This section searches for the biaxial strain in its plane that gives ZnSnTe2 (single layer) a film height of 5.13 Å, within 0.01 Å, using PBEsol in VASP. The workflow can run calculations only at -1.5, 0, +1.5 and +3 %.

The search begins with a run at 0 %, which gives 5.04 Å. Since the result is too low and a single point says nothing about the direction, we add a run at +1.5 %, which gives 4.96 Å. The linear estimate from the last two runs is about -1.7 %, so the next run is at -1.5 %, the nearest available setting. It gives 5.12 Å. Since this is close enough to 5.13 Å, within the tolerance, no further runs are needed. The search took three runs in total.

Here is the full list of runs, kept in the same order as they were made.

```
strain (%),height (Å)
0,5.04
1.5,4.96
-1.5,5.12
```